The question is this. At which strain along [010] under uniaxial stress does the band gap of B3PN2 (Cm) reach 1.301 eV, within 0.020 eV? We answer it with calculations using LDA in CP2K. The atomic positions and cell shapes had already been relaxed with PBEsol. The present calculations start from those structures. Only a fixed set of settings can be run: -2.4, -1.2, 0, +1.2 and +2.4 %.

At −1.2 %, the starting point, the value comes out as 0.921 eV. This falls short of the target. A single run cannot tell us which way to move, so we add a run at 0 %. It gives 1.169 eV. A linear estimate from the last two runs puts the target at about +0.6 %. The closest setting we can use is +1.2 %, and it gives 1.305 eV. We are now within the tolerance, and the search is complete.